## A crystal with a specified elastic constant C44 from among crystals of two elements

The aim was to identify, among 13 crystals of two elements, a crystal whose elastic constant C44 is 104.6 GPa to within 3.0 GPa, with each candidate calculated in turn by MEAM in LAMMPS 22 Jul 2025.

Earlier calculations provide the mean nearest-neighbour distance for every candidate, as summarized below.

| candidate | mean nearest-neighbour distance (Å) |
|---|---|
| CoCu (WC type) | 2.5147 |
| Al3Fe4 (I4/mmm) | 2.4787 |
| Fe4Co3 (R3) | 2.4884 |
| CoPt7 (Fm-3m) | 2.7503 |
| SiC (wurtzite) | 1.8854 |
| Co2Cu (CdI2 type) | 2.4952 |
| Co6Pd (P-3m1) | 2.4990 |
| CrCo3 (R-3m) | 2.4957 |
| FePd (WC type) | 2.6686 |
| NiCu4 (R-3m) | 2.5302 |
| CoPt (WC type) | 2.6813 |
| AlCo (CsCl type) | 2.4760 |
| Mn3Fe13 (P4/mmm) | 2.4852 |

In earlier results for crystals of two elements, crystals with a larger mean nearest-neighbour distance mostly had a lower elastic constant C44, which guides the selection here.

A first calculation for CrCo3 gives 55.3 GPa.

Since the result falls short of the target, we moved to a smaller mean nearest-neighbour distance and calculated SiC (1.8854 Å), obtaining 104.0 GPa.

As this value agrees with 104.6 GPa within the tolerance, this is the crystal sought, and the search ends here.